Among 9 crystals of space group I-4, one is sought whose formation energy is -0.615 eV/atom within 0.050 eV/atom. Calculations with r2SCAN in VASP 6.6.1 are run on one candidate after another.

For reference, the table below gives the mean nearest-neighbour distance of the candidates, taken from earlier calculations.

```
candidate    mean nearest-neighbour distance (Å)
CdCu2SnSe4                                 2.467
CaCu2GeTe4                                 2.660
GeCO4                                      1.454
SrCaGaSbO6                                 2.083
In2HgSe4                                   2.621
HfGe5Pb4                                   2.694
AlCdCuHgSe4                                2.474
GaIn4As5                                   2.552
CdAg2SiTe4                                 2.642
```

For crystals of space group I-4, the mean nearest-neighbour distance and the formation energy have mostly risen together in earlier results. So we pick candidates with that in mind.

The search opens with HfGe5Pb4, whose formation energy is 0.278 eV/atom. The last result sits above the target. Next comes SrCaGaSbO6, with its smaller mean nearest-neighbour distance of 2.083 Å, and it gives -2.506 eV/atom. Drawing a straight line through the last two results, the target should lie near a mean nearest-neighbour distance of 2.498 Å. The closest remaining candidate is AlCdCuHgSe4 (2.474 Å), which gave -0.628 eV/atom. That matches -0.615 eV/atom within the tolerance, so this is our crystal.